**Biaxial strain in the (001) plane as a handle on the maximum atomic spin moment of MnCoNi3Pt3 (P-4m2)**

In this exercise, the biaxial strain in the (001) plane is varied until the maximum atomic spin moment of MnCoNi3Pt3 (P-4m2) lies within 0.01 μB of 3.01 μB. The maximum atomic spin moment is calculated with WC in SIESTA. Before these calculations, the structures had been relaxed with another method, LDA. Runs can only be set up at the following settings: -2.25, -1.5, -0.75 and 0 %.

A first calculation at 0 % yields 3.06 μB. Since the starting setting was an extreme one and its result came out too high, the search can only move in one direction. Trying −0.75 % gives 3.03 μB.

From a linear estimate based on the last two runs, the target lies near −1.25 %. The closest setting we can use is −1.5 %, giving 3.01 μB. This result lies within the tolerance, and the search ends here.

Below, each run appears in the order it was made.

```
strain (%)  max. spin moment of an atom (μB)
0                                       3.06
−0.75                                   3.03
−1.5                                    3.01
```